# Mg3Sb2 (C2/m): adjusting share of Sb replaced by As to reach a set volume per atom

To find the share of Sb replaced by As at which the volume per atom of Mg3Sb2 (C2/m) comes to 22.65 Å³ within 0.20 Å³, we ran LDA calculations in GPAW 26.7.0. Runs were only possible at 0, 25, 50, 75 and 100 %.

We started at 0 %, which gave 24.89 Å³. After the first run at the end of the range gave too high a value, the only settings left were on one side of it. We ran 25 % next. The result was 23.78 Å³. From a linear estimate through the last two runs, the target lay at about 50 %. We ran the nearest available setting, 50 %, and got 22.71 Å³. This was close enough to 22.65 Å³, which ended the search after three runs.